Finding the strain along [11-20] under uniaxial stress at which Pb2TeS (R-3m) reaches a chosen density

The question is at which strain along [11-20] under uniaxial stress the density of Pb2TeS (R-3m) reaches 8.119 g/cm³, to within 0.004 g/cm³. We answer it by calculation with PBEsol in GPAW 26.7.0. It is worth stating the constraint explicitly: the only settings available for runs are -1, 0, +1 and +2 %.

The first run, at 0 %, gives 8.173 g/cm³.
The value so far is too high. Since stretching a crystal usually lowers its density, the next setting should lie on the side this indicates, and so we take +1 %, which gives 8.146 g/cm³.
A straight line through the last two runs reaches the target at about +2.0 %. The nearest available setting is +2 %, and it gives 8.120 g/cm³.
That meets the tolerance, and we can stop after three runs.